# Finding the biaxial strain in the (001) plane that gives CeTe (rock salt) a chosen volume per atom

We want the biaxial strain in the (001) plane that brings the volume per atom of CeTe (rock salt) to 29.4 Å³, to within 0.1 Å³. Calculations with PBEsol in VASP are used to find it. In this workflow the setting can take the values -1.5, -0.75, 0, +0.75 and +1.5 % and nothing in between.

The first run, at 0 %, gives 30.3 Å³.

The next run uses −0.75 %. It was chosen because the value so far is too high and because stretching a crystal usually gives it more volume. The result is 29.8 Å³.

Fitting a straight line to the last two runs places the target at about −1.35 %. We take −1.5 %, the nearest available setting, which yields 29.4 Å³.

Since this is close enough to 29.4 Å³, within the tolerance, no further runs are needed. The search took three runs in total.

The runs from this workflow are gathered in the table below, in the order of execution.

```json
[
  {"strain (%)": 0, "volume per atom (Å³)": 30.3},
  {"strain (%)": -0.75, "volume per atom (Å³)": 29.8},
  {"strain (%)": -1.5, "volume per atom (Å³)": 29.4}
]
```